## Exercise: finding a wanted maximum zone-centre phonon frequency without LO shift among crystals of space group R3

There are 11 candidates, all of them crystals of space group R3. We want one with a maximum zone-centre phonon frequency without LO shift of 561.4 cm⁻¹, accurate to 20.0 cm⁻¹. The calculations use SevenNet-0+D3(BJ), run in SevenNet.

The table below gives the known mean atomic mass of every candidate.

```
candidate   mean atomic mass (u)
KLiNb2O6                    32.8
AlIn6Sb7                   112.0
LiTa2AuO6                   66.2
NaLiTa2O6                   48.8
ScGa2InO6                   39.5
KLiTaNbS6                   51.2
Mg2TiSiO6                   22.1
Lu2AlGaO6                   54.3
LaScBi2O6                   69.8
Mg2HfSiO6                   35.1
Al2GaInSe6                  71.2
```

We can use a trend found in earlier results for crystals of space group R3. In these crystals, the maximum zone-centre phonon frequency without LO shift is mostly lower where the mean atomic mass is higher. That guides our choice.

A first calculation for ScGa2InO6 yields a maximum zone-centre phonon frequency without LO shift of 639.0 cm⁻¹.

The last result lies above the target. We pick NaLiTa2O6, since its mean atomic mass of 48.8 u is higher. Its result is 917.6 cm⁻¹.

With NaLiTa2O6, the search took a step backwards. The mean atomic mass is evidently not the only influence. We keep searching. We are above the target. We therefore move to a higher mean atomic mass. The candidate LaScBi2O6 has 69.8 u and gives 562.3 cm⁻¹.

The tolerance is met. We have found the crystal after three runs.